To locate the biaxial strain in the (001) plane at which TiWO5 (Pmn2_1) attains a band gap of 0.873 eV within 0.010 eV, we performed PBEsol calculations in VASP at several settings. Within the present set of calculations, the setting can take only the values -0.5, 0, +0.5 and +1 %, and values in between are not accessible.

The search opens with a run at 0 %, which gives 0.680 eV.

The first value is below the target, and to learn which direction to take, we perform a second run at +1 %, where the result is 0.869 eV.

With this value inside the tolerance, the search is complete after two runs.